### The share of Mo replaced by Re at which Mo2SbS2 (P2_1/m) reaches a target density

We determine the share of Mo replaced by Re at which Mo2SbS2 (P2_1/m) has a density of 9.5 g/cm³. The tolerance is 0.2 g/cm³. Calculations use PBE as implemented in VASP 6.6.1. Calculations are available only at 0, 25, 50, 75 and 100 %.

The first run, at 25 %, gives 7.3 g/cm³. The result lies below the target. A second run at 0 % is needed to find the direction. It yields 6.5 g/cm³. We draw a straight line through the last two results. It reaches the target at about 94 %. At 100 %, the nearest option, we obtain 9.8 g/cm³. The results at 25 % and 100 % bracket the target. The next run uses 75 %, between the two. This yields 9.0 g/cm³. Settings 75 % and 100 % are adjacent, and their results enclose the target of 9.5 g/cm³. Neither is within the tolerance. The search therefore ends without a match. The nearest result is 9.8 g/cm³, obtained with 100 %. Interpolation suggests about 91 %.